# Search of crystals of space group C2/m for a wanted formation energy

Among 11 crystals of space group C2/m, which one reaches a formation energy of -2.1764 eV/atom, within 0.0700 eV/atom? Candidates are calculated one by one with PBEsol in VASP.

Below is the mean atomic mass of each candidate, which is known in advance.

| candidate | mean atomic mass (u) |
|---|---|
| MgHf4Al6Au | 91.4 |
| FeAu3 | 161.7 |
| Sn5Se3S2 | 89.5 |
| La2AlCu3O6 | 49.3 |
| Zn5Ni4Pt | 75.7 |
| Pt6WMo2 | 171.8 |
| Cs4NiPdSb4 | 118.4 |
| BaYbMg4Bi4 | 124.4 |
| RbAuCl3 | 77.8 |
| NbW3Si8 | 72.4 |
| LiScZr2O6 | 33.0 |

Among crystals of space group C2/m, a higher mean atomic mass mostly goes with a higher formation energy, at least in earlier results. That is a useful guide here.

A first run on NbW3Si8 yields -0.4846 eV/atom. Since the result is above the target, I picked LiScZr2O6, with a lower mean atomic mass of 33.0 u, and got -3.1632 eV/atom. Based on a straight line through the previous two results, a mean atomic mass of about 47.5 u should do it. That makes La2AlCu3O6 (49.3 u) the best choice left, and it gives -2.1831 eV/atom. Close enough: this is the crystal that was wanted.